**Finding the share of Ni replaced by Pt that gives Ni8Si3Ge (Pm) a chosen density of states near the Fermi level**

Using VASP with PBE, we search for the share of Ni replaced by Pt at which the density of states near the Fermi level of Ni8Si3Ge (Pm) equals 0.285 states/eV per atom within 0.004 states/eV per atom. Calculations can only be run at the following settings: 0, 12.5, 62.5, 75 and 100 %.

We start at 0 %, which gives 0.434 states/eV per atom. At the extreme setting the value is too high. With no setting further out to try, the search has to continue on the opposite side, and 62.5 % is the next candidate. Its result is 0.294 states/eV per atom. That moved the value the right way, though not far enough. Going further, to 75 %, gives 0.283 states/eV per atom. The target of 0.285 states/eV per atom is met within the tolerance, and the search ends here.